Finding the strain along [010] under uniaxial stress that gives ZnCdSeS (Pmc2_1) a chosen density

The question: at which strain along [010] under uniaxial stress does the density of ZnCdSeS (Pmc2_1) reach 5.029 g/cm³, within 0.004 g/cm³? Calculations with Stillinger-Weber in LAMMPS answer it. Runs are available only at -1.2, 0, +1.2 and +2.4 %.

First run: at 0 %, the result is 5.057 g/cm³. At this point the value is too high. A known fact helps here: stretching a crystal usually lowers its density. It points the search toward +2.4 %. The value for +2.4 % is 5.004 g/cm³. A linear estimate from the last two runs points to about +1.3 %. The closest setting we can use is +1.2 %. The result there is 5.030 g/cm³. The target was 5.029 g/cm³. This result lies within the tolerance, so we stop after three runs.

Below, each run appears once, in the order in which it was made.

| strain (%) | density (g/cm³) |
|---|---|
| 0 | 5.057 |
| 2.4 | 5.004 |
| 1.2 | 5.030 |